One by one, 11 crystals that contain silicon are calculated with r2SCAN+rVV10 in VASP 6.6.1, with the goal of finding a minimum direct gap of 0.956 eV within 0.200 eV. Before these calculations, the crystal structures had been relaxed with PBEsol. The known mean atomic mass of each candidate is shown below.

```
candidate   structure  mean atomic mass (u)
SnGeSiC        Pmn2_1                    58
Si2Ge3SnN8         Pm                    36
Fe2Si3          P-4c2                    39
Os2Si3          P-4c2                    93
SiO2           P3_121                    20
SiO2           P3_221                    20
ZrSi3O8            C2                    25
ZrSiC2            R3m                    36
Si3GeO8            C2                    24
Si2Ge            C2/m                    43
Si3Ge4Sn        P-43m                    62
```

For crystals that contain silicon, earlier results indicate that the minimum direct gap is mostly smaller where the mean atomic mass is higher. This relation helps in choosing which candidate to try.

1. The first candidate is Si3GeO8, and its minimum direct gap comes out as 5.427 eV.
2. This is too high, so a crystal with a higher mean atomic mass is chosen next: Si3Ge4Sn, with a mean atomic mass of 62 u. It gives 0.479 eV.
3. Drawing a straight line through the two most recent results, the target corresponds to a mean atomic mass of roughly 58 u. Of the candidates left, SnGeSiC (58 u) is nearest, and its result is 0.417 eV.
4. Against the guiding tendency, SnGeSiC ends up further from the target, a reminder that the mean atomic mass is not all that counts. We carry on. Being below the target, this result leads us to Si2Ge, which has a lower mean atomic mass of 43 u. The calculation returns 0.807 eV.

The search thus ends with this crystal, which matches the target of 0.956 eV within the tolerance. In total it took four runs.